Selecting a crystal by density from crystals that contain oxygen

This section looks among 9 crystals that contain oxygen for one whose density lies within 0.10 g/cm³ of 6.34 g/cm³. Each candidate was calculated in turn with PBEsol in VASP 6.6.1.

The following table gives the known mean atomic mass for every candidate.

| candidate | structure | mean atomic mass (u) |
|---|---|---|
| CaGeH2O4 | I-42d | 22.3 |
| LiVPO5 | C2/m | 21.1 |
| GaCuO2 | Cmmm | 41.3 |
| AlInCu2Sn2O8 | C2/m | 45.3 |
| YAlO3 | R3 | 32.8 |
| ZrTiO4 | Cm | 33.8 |
| Sc2GaInO6 | P-6m2 | 37.0 |
| CaCo2SnO6 | R32 | 37.3 |
| Hf2AlInO6 | P4/mmm | 59.5 |

Among crystals that contain oxygen, a higher mean atomic mass has mostly gone with a higher density in earlier results. This guided the choice of candidates. I began with Hf2AlInO6, which gave 7.54 g/cm³. With the result too high, a lower mean atomic mass was called for, and AlInCu2Sn2O8 (45.3 u) came next, giving 6.31 g/cm³. Its value matches the target of 6.34 g/cm³ within the tolerance, so this is the crystal I was looking for.